At which strain along [11-20] under uniaxial stress does the density of TiCr3Al2C2 (P3m1) reach 5.071 g/cm³, within 0.004 g/cm³? PBEsol calculations in VASP are used to find out. Runs are available only at 0, +1, +2 and +3 %.

The first run, at 0 %, gives 5.131 g/cm³.
Because stretching a crystal usually lowers its density, a value that is too high calls for a move toward +2 %. That run gives 5.073 g/cm³.
This is within the tolerance, and the search ends.